Dependence of the minimum direct gap of MoTeSe (P-3m1) on number of layers

The number of layers at which MoTeSe (P-3m1) attains a minimum direct gap of 1.301 eV, within 0.002 eV, is sought through calculations with PBE+D3(BJ) in GPAW. Values exist only at 1, 2, 3 and 5 layers, with no intermediate settings.

At 1 layer the result is 1.384 eV.

A value above the target at the outermost setting leaves settings on one side only. The next, 3 layers, yields 1.301 eV. This is within the tolerance of the target, and the search ends.